## Search over share of Ga replaced by Al for a target lattice parameter a in GaInSe2 (single layer)

The question here is at which share of Ga replaced by Al the lattice parameter a of GaInSe2 (single layer) reaches 3.9349 Å, within 0.0020 Å. We answer it with calculations using PBE in CP2K. Results can be looked up for the settings 0, 33.3, 66.7 and 100 %, but not for any intermediate setting.

The search begins with a run at 0 %. The result is 3.9521 Å. With the first run at the edge of the range and its value too high, there is just one direction left. We continue with 66.7 % and obtain 3.9343 Å. This is within the tolerance, so the search stops here. Between the runs, the value should pass exactly 3.9349 Å at about 64.5 %, judging by interpolation.